## Which pressure gives NiAuSi4 (P4/mmm) the mean nearest-neighbour distance we want

Goal: find the pressure at which the mean nearest-neighbour distance of NiAuSi4 (P4/mmm) is 2.397 Å, give or take 0.002 Å. The calculations are done with PBE in Quantum ESPRESSO 7.5. Only a fixed set of settings is available for runs, namely 0, 1.5, 3, 4.5 and 6 GPa.

The first result, at 0 GPa, is 2.424 Å. Given that pressure usually brings the atoms closer together, and with the last value too high, the search moves on to 1.5 GPa. That run gives 2.414 Å. A linear estimate based on the last two runs lands at about 4.1 GPa. The run at the nearest setting, 4.5 GPa, gives 2.397 Å. The target of 2.397 Å is met within the tolerance, and the search ends here.